### Matching a specified band gap among crystals of space group Cm

This search determines which of 10 crystals of space group Cm reaches a band gap of 1.41 eV within 0.04 eV. The band gap is obtained with PBEsol+D3(BJ) in SIESTA 5.4.2, for one candidate per run. Table: volume per atom of each candidate, taken from earlier calculations.

| candidate | volume per atom (Å³) |
|---|---|
| Cd2HgSeS2 | 25.0 |
| Ga2InN3 | 12.6 |
| Cd4Te2SeS | 29.6 |
| Cd4TeSeS2 | 27.3 |
| Ga2SeS | 22.0 |
| AlGa6Sb2As5 | 24.1 |
| AlGaInP3 | 21.7 |
| Al2SeS | 22.3 |
| Mg2ZnCdO4 | 12.7 |
| In2SeS | 26.5 |

Selection rule, valid for crystals of space group Cm: a larger volume per atom mostly indicates a smaller band gap, according to earlier results. Starting with Al2SeS, the calculation yields a band gap of 1.03 eV. Since the value falls short of the target, the search moves to a smaller volume per atom. Mg2ZnCdO4, at 12.7 Å³, gives 1.38 eV. The search is complete: the crystal sought has been identified after two runs.